The question here is which of 12 crystals of space group P-6m2 has a formation energy of -1.61 eV/atom, within 0.08 eV/atom. The formation energy is calculated one candidate at a time with LDA in the unnamed code.

Previous calculations have established the mean nearest-neighbour distance of each candidate. These values are collected here.

```
candidate,mean nearest-neighbour distance (Å)
In2CdSiO6,1.9194
AlB5As6,2.0133
Al3Hg,2.8143
NbMoSe2S2,2.4645
WMo2C3,2.1721
ReWS4,2.3822
In2CdSnO6,2.0561
TaMo2SnS8,2.4435
Al2CdSnO6,1.9750
Au2PdPt,2.7637
In2CdGeO6,1.9727
SiCO4,1.4134
```

For crystals of space group P-6m2, previous results indicate that the formation energy is mostly higher where the mean nearest-neighbour distance is larger. This trend is used to choose candidates.

A first calculation, for Al3Hg, yields 0.06 eV/atom. This is too high, so a crystal with a smaller mean nearest-neighbour distance is next: In2CdSnO6, whose mean nearest-neighbour distance is 2.0561 Å. It gives -1.56 eV/atom. This is the crystal that was looked for, so the search ends here.